**Searching crystals that contain lead for a target elastic constant C44**

We sought to identify which of 15 crystals that contain lead has an elastic constant C44 of 37 GPa, to within 3 GPa, by calculating the elastic constant C44 of one candidate at a time with MACE-MPA-0 in MACE 0.3.16. Values of formation energy for each candidate, taken from earlier calculations, are listed below.

```
candidate,formation energy (eV/atom)
Ba4Hf5PbO15 (P4/mmm),-3.36
RbPb2AsBr2 (P-6m2),-0.89
Si4Pb (I-4m2),0.24
ZnPbAsP (P3m1),0.03
MgPbTeSe (R3m),-0.74
SrHf2PbO6 (Fm-3m),-3.12
Ca3In3CdPb (R-3m),-0.25
ZrNbPb2O6 (P4/m),-2.31
ZnPb3S4 (R-3m),-0.48
CoAuPb4 (I422),0.15
BaPbO3 (cubic perovskite),-1.83
Pb3Te2S (I4/mmm),-0.43
Ba2NbPbO6 (P4/mmm),-2.44
TiPbSO2 (P4/mmm),-1.82
MnAgPtPb (F-43m),0.07
```

For crystals that contain lead, previous calculations indicate that those with a higher formation energy mostly have a lower elastic constant C44, and the next candidate was chosen on this basis. MgPbTeSe was calculated first, with an elastic constant C44 of 27 GPa. Since the value was too low, TiPbSO2 was calculated next, its formation energy of −1.82 eV/atom being lower. The result was 36 GPa. This crystal thus satisfies the target of 37 GPa and concludes the search.